Screening crystals of two elements by volume per atom

Which of 10 crystals of two elements has a volume per atom of 14.230 Å³, within 0.700 Å³? We calculate the volume per atom for one candidate at a time, with MS2 in GPAW. Each candidate comes with a known mean atomic mass, listed below.

| candidate | structure | mean atomic mass (u) |
|---|---|---|
| GaSb | zinc blende | 96 |
| Li2O | antifluorite | 10 |
| CuRu2 | fluorite | 89 |
| TiH2 | fluorite | 17 |
| Rh2Sb | antifluorite | 109 |
| GeTe | rock salt | 100 |
| ZnCu | R-3m | 64 |
| KF | rock salt | 29 |
| GaN | zinc blende | 42 |
| LiGa2 | P6/mmm | 49 |

Among crystals of two elements, a higher mean atomic mass mostly goes with a larger volume per atom, as earlier results show. This guides our next pick. The first candidate is ZnCu. Its volume per atom comes out as 12.243 Å³. The result lies below the target. The next candidate needs a higher mean atomic mass. We take CuRu2 (89 u) and get 14.521 Å³. This is within the tolerance of the target, and the search stops after two runs.